Which of 11 crystals of space group Pm that contain silicon has a Young's modulus of 146 GPa, within 3 GPa? Calculations in SevenNet 0.13.0 with SevenNet-0 answer this, one candidate after another. Earlier calculations give the formation energy of each candidate. The table lists them.

| candidate | formation energy (eV/atom) |
|---|---|
| Hf2TiVSi4 | -0.6761 |
| NiIr3Si4 | -0.6823 |
| Hf2TiTaSi4 | -0.7567 |
| Si3Ge2SnC2 | 0.2904 |
| Hf2TiNbSi4 | -0.7827 |
| Zr2TiWSi4 | -0.7148 |
| ZrHfTi2Si4 | -0.8352 |
| Co2NiPtSi4 | -0.5966 |
| NiPtRu2Si4 | -0.6291 |
| Pd4PtRuSi3 | -0.6116 |
| TiNbSiGe | -0.6340 |

For crystals of space group Pm that contain silicon, earlier results link formation energy and Young's modulus. When the formation energy is higher, the Young's modulus is mostly lower. This guides the search.

We start with Pd4PtRuSi3. The calculation gives 65 GPa. Since the result is too low, the next candidate has a lower formation energy. It is ZrHfTi2Si4, whose formation energy is -0.8352 eV/atom. The calculation gives 164 GPa. A linear estimate from the last two results points to a formation energy of about -0.7945 eV/atom. The closest remaining candidate is Hf2TiNbSi4, with -0.7827 eV/atom. Its result is 164 GPa. The value is too high. We therefore choose a crystal with a higher formation energy. That crystal is NiPtRu2Si4, with -0.6291 eV/atom. It gives 144 GPa. This value is close enough to 146 GPa. The search is complete after four runs.